### Tuning the volume per atom of YSc2In2N5 (Immm) by biaxial strain in the (100) plane

The study seeks the biaxial strain in the (100) plane at which YSc2In2N5 (Immm) has a volume per atom of 12.06 Å³, within 0.04 Å³. We run PBEsol in VASP 6.6.1 to find it. Runs are available at -2, -1, 0, +1 and +2 % and at no other setting.

At +2 %, the first calculation yields 12.78 Å³. It is known that stretching a crystal usually gives it more volume. As the present result is too high, the search continues with 0 % and finds 12.41 Å³.

From the last two runs, a linear estimate puts the target at about -1.9 %. The run at -2 %, the nearest available setting, returns 12.05 Å³. This falls inside the tolerance, and no further run is needed.